## Looking among crystals that contain thallium for one with a given maximum zone-centre phonon frequency without LO shift

Here 14 crystals that contain thallium are screened for a maximum zone-centre phonon frequency without LO shift of 685 cm⁻¹, with a tolerance of 20 cm⁻¹, by calculating one candidate after the other with PBEsol in the unnamed plane-wave code.

The mean atomic mass, known beforehand for all candidates, is given in the table below.

```
candidate   structure  mean atomic mass (u)
GaTlSe2          R-3m                108.01
TlCuSe2         I-42d                106.47
In2TlP3          P3m1                 87.82
Tl2ICl           Amm2                142.78
Tl2CuAgS4         I-4                 88.55
TlIr2Pb2        P-3m1                200.64
TlBAsP            R3m                 80.27
Tl2SiF6         Fm-3m                 61.20
Ba3Tl2O6       I4/mmm                 83.34
Tl2Pb3O5F2     I4/mmm                 95.70
Tl3SbSe3          R3m                138.83
TlCl        rock salt                119.91
YTlTe2         I4/mcm                137.12
Y2TlCuS4         Cmcm                 71.75
```

For crystals that contain thallium, earlier results show that the maximum zone-centre phonon frequency without LO shift is mostly lower where the mean atomic mass is higher, so the search follows that trend.

The first candidate is Y2TlCuS4, and its maximum zone-centre phonon frequency without LO shift comes out at 337 cm⁻¹. Being too low, this calls for a candidate with a mean atomic mass that is lower. Tl2SiF6, at 61.20 u, gives 697 cm⁻¹. This is the crystal we were looking for, so the search stops here.